The aim is to find the pressure at which the density of PtSiSnC (R3m) reaches 9.903 g/cm³, within 0.050 g/cm³. Calculations with rev-vdW-DF2 in VASP 6.6.1 are used to answer this. Calculations are available only at the settings 0, 4, 8 and 16 GPa.

Starting at 0 GPa, the calculation produces 9.535 g/cm³. It is established that pressure raises the density. Since the value so far is too low, the search moved to 8 GPa, where the calculation gave 10.021 g/cm³. With the target between the values found at 0 GPa and 8 GPa, the next setting is 4 GPa, between these two. The result is 9.788 g/cm³. The search ends without a suitable setting. The target of 9.903 g/cm³ falls between the results for the neighbouring settings 4 GPa and 8 GPa, yet both lie outside the tolerance. The nearest result is that of 4 GPa, at 9.788 g/cm³, and linear interpolation places the target at about 6.0 GPa.

For reference, the runs described above are given below in the order in which they were made.

| pressure (GPa) | density (g/cm³) |
|---|---|
| 0 | 9.535 |
| 8 | 10.021 |
| 4 | 9.788 |